**Matching a wanted density within a set of crystals with the rock-salt structure**

We search among 8 crystals with the rock-salt structure for one with a density of 3.585 g/cm³. A difference of 0.200 g/cm³ is allowed. Each candidate is calculated in turn with PET-MAD-S 1.6 in UPET. Each candidate's mean atomic mass is known in advance. It is listed below.

| candidate | mean atomic mass (u) |
|---|---|
| NbGe | 83 |
| TiP | 39 |
| HgS | 116 |
| SnSb | 120 |
| ScSb | 83 |
| AgF | 63 |
| CuCl | 49 |
| NaSi | 26 |

The mean atomic mass helps us here. In earlier results for crystals with the rock-salt structure, crystals with a higher mean atomic mass mostly also had a higher density. Our first choice is NaSi. The calculated density is 1.732 g/cm³. The value is below the target. Next comes CuCl, whose mean atomic mass is higher at 49 u. The result is 5.046 g/cm³. The straight line through the last two results reaches the target at a mean atomic mass of about 39 u, and TiP (39 u) is closest among those left. It gives 4.214 g/cm³. The search ends here without a match. From the results so far and the rule behind the search, the wanted crystal should have a mean atomic mass between 26 u and 39 u. No untried candidate falls in that range. The closest result was that of TiP, at 4.214 g/cm³.